Here is our question. At which share of Pb replaced by Sn does the density of PbS (rock salt) reach 6.47 g/cm³, within 0.10 g/cm³? We answer it with PBEsol calculations in VASP 6.6.1. Only the following settings can be chosen for a run: 0, 25, 50, 75 and 100 %.

Our starting point is 0 %. There the calculation gives 7.71 g/cm³. The first run sat at one end of the range of settings, and its result came out too high. That leaves settings on one side only. The next run, at 50 %, gives 6.54 g/cm³. That is what we wanted. The target of 6.47 g/cm³ is reached within the tolerance, and the search ends after two runs.